We search 16 crystals of three elements for one whose maximum atomic spin moment equals 3.9 μB within 0.2 μB. Each candidate in turn gets a calculation with PBE+U in VASP 6.6.1. We know the volume per atom of each candidate from earlier calculations, and the table shows these values.

| candidate | structure | volume per atom (Å³) |
|---|---|---|
| Eu2Rh3Pb5 | Cmc2_1 | 24.67 |
| MnHgF4 | I4/mcm | 13.70 |
| Gd3Pd6Sb5 | Pmmn | 21.54 |
| Sr4MnO6 | R-3c | 14.92 |
| V2As2O7 | P2_1/c | 12.95 |
| GaCoF5 | Cmcm | 12.96 |
| SrCr3O6 | C2/m | 11.44 |
| Rb3GdO3 | I-43m | 26.83 |
| MgCoF5 | C2/c | 12.36 |
| CrBi2O5 | Cmc2_1 | 15.25 |
| Cs2FeF4 | I4/mmm | 20.40 |
| KCoO2 | I-42d | 15.36 |
| CrCu4F7 | R3m | 14.86 |
| Ba2Eu2Al5 | P6_3/mmc | 29.45 |
| MnZn2O3 | Immm | 10.60 |
| Eu2AgSi3 | Fddd | 23.30 |

Earlier results for crystals of three elements show that those with a larger volume per atom mostly have a larger maximum atomic spin moment, and this guides the choice of the next candidate.

The search starts with Sr4MnO6, whose maximum atomic spin moment comes out as 3.2 μB.

A larger volume per atom should raise the value, so we try KCoO2 (15.36 Å³) and find 2.8 μB.

The value for KCoO2 moves the wrong way. Clearly the volume per atom is not all that counts. Since the value is too low, we choose Gd3Pd6Sb5, with a larger volume per atom of 21.54 Å³. The calculation gives 6.9 μB.

A smaller volume per atom should bring the value down, so we try Cs2FeF4 (20.40 Å³) and find 3.8 μB.

The crystal thus fulfils the condition, and the search ends after four runs.